Which of the crystals of space group P-4m2 has the wanted minimum direct gap

I am looking for a crystal among 14 crystals of space group P-4m2 whose minimum direct gap is 1.058 eV, within 0.100 eV. Each candidate is calculated in turn with r2SCAN in the unnamed code. The formation energy of each candidate is known from earlier calculations and is listed below.

| candidate | formation energy (eV/atom) |
|---|---|
| TiSiC2 | -0.193 |
| AlBP2 | -0.339 |
| Ga2SbAs | -0.309 |
| MgZn2PbTe4 | -0.564 |
| Sr2CdSe2F2 | -2.706 |
| GaInAs2 | -0.401 |
| NbInO4 | -2.381 |
| HfSn3O8 | -2.205 |
| ZrSiO4 | -2.775 |
| Ga3CuP2S2 | -0.614 |
| CaZnO2 | -2.273 |
| AlGa3Sb4 | -0.238 |
| Zr3HfO8 | -3.728 |
| Cs2Pb2Br3Cl3 | -1.675 |

The choice is guided by earlier results for crystals of space group P-4m2. In these, crystals with a higher formation energy mostly have a smaller minimum direct gap. Starting with NbInO4, the minimum direct gap is 2.720 eV. Too high, so I pick Ga3CuP2S2, whose formation energy is higher at -0.614 eV/atom. Its result is 1.067 eV. The search is complete after two runs, since this crystal is the one that was looked for.